Among 9 crystals of space group Cm, I searched for one with a minimum direct gap of 3.05 eV, within 0.10 eV. The calculations used r2SCAN in GPAW, one candidate per run. I looked up the formation energy for each candidate in earlier calculations. The table below lists them.

```
candidate    formation energy (eV/atom)
MgVAsO6                         -2.1098
Pb4IBr7                         -1.1381
LaAl2Bi5O12                     -2.0280
CaMg2CdTe4                      -1.0515
MgCd5S6                         -0.9606
Zn2CdHg3Te6                     -0.3816
Hf2Sn2SeS7                      -1.0930
LaY5Al2O12                      -3.7175
Hf2GeSnO8                       -2.6739
```

For crystals of space group Cm, earlier results link the two properties in opposite directions. Those with a higher formation energy mostly have a smaller minimum direct gap. I picked candidates on that basis.

I started with CaMg2CdTe4, which gives 2.30 eV. The result is below the target. I moved to a crystal with a lower formation energy, Pb4IBr7 with -1.1381 eV/atom. It comes out at 3.01 eV. That matches the target of 3.05 eV. The search ends with this crystal, after two runs.